Which of 9 crystals that contain molybdenum has a minimum direct gap of 1.13 eV, within 0.03 eV? To find out, the minimum direct gap is calculated with RPBE in GPAW for one candidate at a time. The crystal structures used here had been relaxed beforehand with rev-vdW-DF2.

For every candidate we already know the mean atomic mass, as given in the following table.

```
candidate         mean atomic mass (u)
WMoTe4 (Cm)                        132
MoSiAs2O8 (Pm)                      33
MoO3 (Pnma)                         36
WMoTe4 (C2/m)                      132
WMoTeSe3 (P3m1)                    107
MoSnS4 (P-6m2)                      57
MoTe2 (P6_3/mmc)                   117
MoTe2 (R3m)                        117
WMoTe2Se2 (P3m1)                   115
```

For crystals that contain molybdenum, earlier results indicate that the minimum direct gap is mostly smaller where the mean atomic mass is higher. The choice of candidates follows this trend.

Our first calculation is for WMoTe4 (C2/m), and the result is 0.95 eV. Too low. Following the rule of thumb, we move to a lower mean atomic mass and calculate MoTe2 (R3m) (117 u), which gives 1.09 eV. Drawing a straight line through the last two results, we expect the target near a mean atomic mass of 113 u. The closest remaining candidate is WMoTe2Se2 (115 u), which yields 1.11 eV. This value lies within the tolerance of the target, so this crystal is the one we were looking for.